### Selecting from crystals of space group C2 by minimum direct gap

Among 8 crystals of space group C2, which one has a minimum direct gap of 2.89 eV (within 0.10 eV)? We compute candidates singly with G0W0@r2SCAN in VASP. We take the crystal structures from an earlier relaxation with HSE06. The table below lists the known mean atomic mass of each candidate.

| candidate | mean atomic mass (u) |
|---|---|
| TaNb3Ga4O16 | 41 |
| Si3Sn3N8 | 39 |
| Al2Ag2TeSe3 | 79 |
| Ga2Ag2TeSe3 | 90 |
| Hf3Si3N8 | 52 |
| Na2BiSbO4 | 55 |
| Si3Ge3N8 | 30 |
| In2Ag2TeSe3 | 101 |

Among crystals of space group C2, a higher mean atomic mass mostly goes with a smaller minimum direct gap, according to earlier results. This guides our choice of candidates.

A first calculation for TaNb3Ga4O16 yields 5.05 eV. That is too high, so we take a crystal with a higher mean atomic mass: Al2Ag2TeSe3, with 79 u. It gives 2.36 eV. Since the value is too low, we choose Na2BiSbO4, with a lower mean atomic mass of 55 u, and obtain 2.53 eV. Too low, so we turn to a lower mean atomic mass and pick Hf3Si3N8 (52 u). The result is 2.92 eV. With this the target 2.89 eV is reached, and this crystal is our answer. The search uses four runs.